# Finding the pressure that gives RuO2 (rutile) the wanted density

Here's the question: at which pressure does the density of RuO2 (rutile) reach 7.10 g/cm³, to within 0.01 g/cm³? We answer it with GFN1-xTB calculations in tblite. Here the choice is fixed in advance: a run is possible at 0, 1.5, 3 and 4.5 GPa and at no other setting.

We start at 0 GPa and get 6.98 g/cm³. With the value too low, and given that pressure raises the density, the next setting to try is 3 GPa. It gives 7.10 g/cm³. Close enough to 7.10 g/cm³, and the search ends after two runs.